Searching among point defects in crystals that contain selenium for a chosen substitution energy

Among 11 point defects in crystals that contain selenium, the search is for a crystal with a substitution energy of 1.727 eV, allowing 0.070 eV. Each candidate's substitution energy is computed in turn with r2SCAN+D3(BJ) in GPAW 26.7.0. The following table gives the distance to the site's neighbours for every candidate, taken from earlier calculations.

| candidate | crystal structure | defect | mean distance to neighbours (Å) |
|---|---|---|---|
| NbWSe2S2 | P-6m2 | Sb-doped, cell of 24 atoms | 2.8826 |
| WTeSe | P6_3mc | Sb-doped, cell of 24 atoms | 2.7114 |
| Mo2TeSe2S | P3m1 | Sb-doped, cell of 36 atoms | 2.7582 |
| W2TeSeS2 | P3m1 | Nb-doped, cell of 24 atoms | 2.5862 |
| W2Te2SeS | P3m1 | As-doped, cell of 24 atoms | 2.5467 |
| Ga3Se2S | P3m1 | Bi-doped, cell of 36 atoms | 2.6390 |
| PtSe2 | CdI2 type | Au-doped, cell of 27 atoms | 2.6221 |
| Sn2SeS3 | P3m1 | As-doped, cell of 24 atoms | 2.7056 |
| ZrHfTe2Se2 | P-3m1 | In-doped, cell of 24 atoms | 2.9367 |
| Mo2Se3S | P3m1 | Sb-doped, cell of 24 atoms | 2.7511 |
| GaSe | P-6m2 | Sn-doped, cell of 32 atoms | 2.6690 |

Among point defects in crystals that contain selenium, previous calculations indicate that a larger distance to the site's neighbours usually goes with a higher substitution energy. This trend informs which candidate to examine next. For Bi-doped Ga3Se2S, the first crystal examined, the result is 2.663 eV. Since the value is too high, the next candidate should have a smaller distance to the site's neighbours. As-doped W2Te2SeS, with 2.5467 Å, gives 1.607 eV. The target should lie near a distance to the site's neighbours of 2.5572 Å, by a straight line through the last two results. Nb-doped W2TeSeS2 has 2.5862 Å, the nearest value left. The calculation gives -1.052 eV. With Nb-doped W2TeSeS2, the value moved in the wrong direction, a reminder that the distance to the site's neighbours is only a rough guide. The search proceeds. With the value below the target, Au-doped PtSe2 is chosen for its larger distance to the site's neighbours of 2.6221 Å. Its result is 1.756 eV. This crystal fulfils the requirement, and no further candidates need to be examined.